Selection of films that contain gallium by surface energy

For 8 films that contain gallium, the surface energy is calculated successively with PBEsol in VASP 6.6.1 until one is found with a value of 0.65 J/m², within 0.01 J/m². Earlier calculations provide the mean nearest-neighbour distance of each candidate, as listed in the following table.

```
candidate        crystal structure    film  mean nearest-neighbour distance (Å)
AlGaO3(0001)                   R-3   8.8 Å                               1.8550
GaAlSb2(100)                 P-4m2  15.2 Å                               2.6482
GaP(110)               zinc blende   7.7 Å                               2.3295
Ga2SeS(110)                 Pmn2_1  10.4 Å                               2.3321
Al2Ga3Sb4P(100)               Imm2   4.2 Å                               2.5276
Ga2AsP(11-20)                  R3m   7.8 Å                               2.3590
GaBP2(11-20)                   R3m   7.1 Å                               2.0325
AlGa2As2N(100)               I-4m2   3.7 Å                               2.1440
```

Earlier results for films that contain gallium show that those with a larger mean nearest-neighbour distance mostly have a lower surface energy, and this tendency guides the choice of candidates.

The first candidate is Ga2SeS(110), and its surface energy comes out at 0.52 J/m². Since the value falls short of the target, the search turns to a crystal with a smaller mean nearest-neighbour distance, namely AlGa2As2N(100) (2.1440 Å). The result is 0.55 J/m². As the result is too low, GaBP2(11-20) is chosen next, its mean nearest-neighbour distance of 2.0325 Å being smaller. It produces 0.76 J/m². Taken together with the guiding rule, the results place the mean nearest-neighbour distance of the desired crystal between 2.0325 Å and 2.1440 Å, in keeping with the target of 0.65 J/m². No candidate yet to be examined has a mean nearest-neighbour distance in this range, and the search therefore concluded without a result. Of the crystals computed, AlGa2As2N(100) came closest, with 0.55 J/m².